We seek, among 11 crystals of four elements, a crystal whose effective electron mass equals 1.38 mₑ to within 0.03 mₑ, calculating the effective electron mass of each candidate in turn with ABINIT using PW91. The geometries entering these calculations stem from an earlier relaxation with PBEsol.

The minimum direct gap of each candidate is known from earlier calculations and is listed in the following table.

```
candidate   structure  minimum direct gap (eV)
KNa2BiF6        Fm-3m                     3.79
Mg2ZnCdSe4       P3m1                     1.28
MgZn2CdSe4         Cm                     1.27
Ba2ZrTiO6        Pmm2                     2.75
ScGaInN3         P3m1                     1.82
MgZn2CdTe4         Cm                     1.22
Mg2ZnCdS4        P3m1                     1.97
CsRbGe2Cl6     P4/mmm                     0.63
AlIn3As2P2         Cm                     0.61
RbInH8N4         P4/n                     2.73
Mg2ZnCdTe4       P3m1                     1.18
```

Earlier results for crystals of four elements point to a common trend: where the minimum direct gap is larger, the effective electron mass is mostly larger as well. This relation guided the choice of candidates.

The first candidate is MgZn2CdTe4, whose effective electron mass comes out as 0.10 mₑ.

As the result falls short of the target, the search turns to a crystal with a larger minimum direct gap, namely KNa2BiF6 (3.79 eV), and obtains 1.38 mₑ.

As this result meets the target within the tolerance, this crystal is the one being looked for, and the search was complete after two runs.